### The biaxial strain in the (001) plane needed for a given minimum direct gap of LiCl (rock salt)

Here I looked for the biaxial strain in the (001) plane that gives LiCl (rock salt) a minimum direct gap of 6.27 eV, allowing a deviation of 0.02 eV. All runs used PBEsol in VASP 6.6.1. One thing to be aware of is that the setting cannot be varied freely. Runs are possible at 0, +1.2, +2.4 and +3.6 % and at no other values.

Starting at +2.4 %, the value is 6.14 eV. This is below the target. With only one point it is not clear in which direction to move, so I tried 0 % next, which gives 6.37 eV.

Drawing a straight line through the last two results puts the target at roughly +1.0 %. The closest setting I could use is +1.2 %, and it gives 6.26 eV. Since this is within the tolerance, the search is finished, with three runs in total.